Calculations with r2SCAN in VASP are used to find at which share of Be replaced by Mn the band gap of BeSe (zinc blende) comes to 1.117 eV, within 0.010 eV. Runs are possible only at 0, 25, 50, 75 and 100 %.

At 0 %, the first run gives 3.130 eV. The search started at an end of the range. That result is too high. The remaining settings all lie on one side. We run 50 % next and obtain 1.151 eV. The direction was right, the step too short. We continue to 100 % and get 0.819 eV. The results at 50 % and 100 % bracket the target. We run at 75 % and get 1.123 eV. This meets the target. At 75 % the value is 1.123 eV. The search took four runs. An interpolation between runs puts the exact value of 1.117 eV at about 75.5 %.